**Matching a desired shear modulus within crystals of space group Ima2**

This search goes through 11 crystals of space group Ima2 to find a shear modulus of 83 GPa within 4 GPa. The calculations use PBEsol in the unnamed plane-wave code, one candidate at a time. For each candidate, the formation energy has been calculated before. These values are summarised in the table that follows.

| candidate | formation energy (eV/atom) |
|---|---|
| HfTaSi | -0.692 |
| TiSiC2 | -0.059 |
| Lu2SO2 | -3.028 |
| ThLaZn | -0.111 |
| ZrTaSi | -0.696 |
| GaBP2 | -0.182 |
| HfMoSi | -0.588 |
| CoSnPb | 0.085 |
| HfNbSi | -0.723 |
| HfWSi | -0.476 |
| InCuSe2 | -0.380 |

Earlier results for crystals of space group Ima2 show that those with a higher formation energy mostly have a lower shear modulus. This guides the choice among the candidates.

1. Candidate 1 is HfMoSi. Its shear modulus is 109 GPa.
2. The result is above the target. A higher formation energy is chosen next: TiSiC2, with -0.059 eV/atom, which gives 69 GPa.
3. A linear estimate gives a formation energy of about -0.244 eV/atom. Among the remaining candidates, GaBP2 comes closest at -0.182 eV/atom. It gives 80 GPa.

This crystal is the one that was sought. Its value matches the target of 83 GPa within the tolerance.